**Screening of crystals of space group R3 that contain oxygen with respect to band gap**

The aim was to find which of 8 crystals of space group R3 that contain oxygen has a band gap of 4.40 eV to within 0.07 eV. Candidates were calculated one after another with SIESTA 5.4.2 at the PBEsol+D3(BJ) level. The structures used here were obtained from a preceding relaxation with PBE. The following table gives the known mean atomic mass for each candidate.

| candidate | mean atomic mass (u) |
|---|---|
| Al2GaInO6 | 33 |
| Ga3InO6 | 42 |
| AlIn3O6 | 47 |
| AlGaIn2O6 | 42 |
| AlGa2InO6 | 38 |
| AlGa3O6 | 33 |
| Al3GaO6 | 25 |
| Al3InO6 | 29 |

Candidates were selected with the help of earlier results for crystals of space group R3 that contain oxygen, which show that a higher mean atomic mass mostly coincides with a smaller band gap.

Initially, AlGa2InO6 was calculated, and its band gap was found to be 2.25 eV. A crystal with a lower mean atomic mass was required, since the result was too low. For Al3InO6, with 29 u, the calculation yielded 3.44 eV. The value being below the target, the next candidate was Al3GaO6, which has a lower mean atomic mass (25 u). It gave 4.44 eV. This crystal is therefore the one that was sought, and the search was ended.